I search for the biaxial strain in the (0001) plane at which the density of MgFe4NiO8 (R3m) comes to 5.106 g/cm³, accepting a deviation of 0.009 g/cm³. Each run is a rigid-ion Morse calculation in LAMMPS 22 Jul 2025. For the calculations, I am limited to -2.4, -1.6, -0.8 and 0 %.

At 0 % I obtain 5.087 g/cm³.

So far the value is too low. From physics, stretching a crystal usually lowers its density. I therefore continue with −0.8 %, and the result is 5.134 g/cm³.

The target of 5.106 g/cm³ lies between the results for −0.8 % and 0 %, which are neighbouring settings, but neither result is within the tolerance. The closest is 0 %, with 5.087 g/cm³. A straight line between the two results reaches the target at about −0.32 %.